## Screening crystals of space group I-4 by band gap

The task is to find, among 10 crystals of space group I-4, a crystal with a band gap of 2.1 eV, to within 0.1 eV. Each candidate is calculated separately with LDA in VASP. The crystal structures were relaxed beforehand with PBE, a different method from the one used for these values.

We start from what is known. The following table lists the mean atomic mass of each candidate.

| candidate | mean atomic mass (u) |
|---|---|
| KIn2AgTe4 | 110.88 |
| HfTiGe2O8 | 41.63 |
| ZrHfTi2O8 | 41.12 |
| SnO2 | 50.24 |
| Hg2GeSe4 | 112.81 |
| HfGe2SnO8 | 47.54 |
| AlGaIn2N4 | 47.80 |
| ZrHfGe2O8 | 45.25 |
| HfNbGe2O8 | 45.39 |
| In2CdSe4 | 93.99 |

In earlier results for crystals of space group I-4, crystals with a higher mean atomic mass mostly show a smaller band gap. The choice of candidate follows this trend.

We start the search with In2CdSe4 and obtain 0.8 eV.

Too low. To bring the value up, we move to a lower mean atomic mass. The next candidate is SnO2 with 50.24 u, and it gives 2.1 eV.

That value is near enough to the target, and we stop here with this crystal.